Determination of the biaxial strain in its plane that gives WMoS4 (single layer) a specified maximum zone-centre phonon frequency without LO shift

The search concerns WMoS4 (single layer) and asks which biaxial strain in its plane brings its maximum zone-centre phonon frequency without LO shift to 448.84 cm⁻¹, within 0.60 cm⁻¹. The answer is obtained from PBEsol calculations in GPAW 26.7.0. Calculations are available only at 0, +0.75, +1.5 and +2.25 %.

The first run, at +0.75 %, gives 456.48 cm⁻¹. Since the result exceeds the target and the direction of the dependence is not yet known, a further run follows at 0 %. The result there is 460.09 cm⁻¹. A straight line through the last two runs reaches the target at about +2.34 %. The nearest available setting lies at +2.25 %, where the result is 448.69 cm⁻¹. With this result inside the tolerance, the search is complete after three runs.